For W3MoS8 (Imm2), the biaxial strain in the (010) plane that gives a strain normal to the plane of −0.35 %, within 0.07 %, is sought here with PBE+D3(BJ) in VASP. Calculations can be carried out only at the following settings: -2, -1, +1 and +2 %.

Starting at +2 %, the result is −0.64 %.

Physically, a crystal that is stretched in a plane usually gets thinner across it. The value so far being too low, the next run uses +1 % and produces −0.32 %. That result lies within the tolerance, so the search stops here after two runs.